The task is to find the thickness of a film with (100) faces that brings the mean nearest-neighbour distance of ThSO (P4/nmm) to 2.4731 Å, within 0.0020 Å. Each run is an r2SCAN calculation in the unnamed plane-wave code. Only the settings 3.9, 5.9, 7.9 and 9.8 Å are open to us.

The starting point is 9.8 Å. There the value is 2.5106 Å. The first run used an extreme setting. Its value is too high. Only settings on one side remain. The next run uses 5.9 Å. It gives 2.4741 Å. The target was 2.4731 Å. This result lies within the tolerance, so we stop after two runs.